The volume per atom of Cd2SeS (P-4m2) is to reach 27.840 Å³, within 0.020 Å³, by choice of the strain along [100] under uniaxial stress. Runs use PBE in GPAW. Calculations can be run at -2, -1, 0, +1 and +2 % only.

Starting at 0 % gives 27.670 Å³.

The current value is too low. It is known that stretching a crystal usually gives it more volume. The next setting is therefore +2 %, giving 27.830 Å³.

That is close enough to the target, so the search stops here.